We run VASP 6.6.1 with optB88-vdW at several values of the strain along [0001] under uniaxial stress until the volume per atom of InAs (wurtzite) lies within 0.030 Å³ of 30.033 Å³. Runs are possible only at 0, +1, +2 and +3 %, and the search therefore stays within this set.

At 0 %, the first calculation yields 29.509 Å³. The current value is too low. Since stretching a crystal usually gives it more volume, the search moves to +1 %, which gives 29.677 Å³.

From a linear estimate through the last two points, the target lies at about +3.1 %. At the nearest setting, +3 %, we find 30.030 Å³. With this result inside the tolerance around the target of 30.033 Å³, the search concludes after three runs.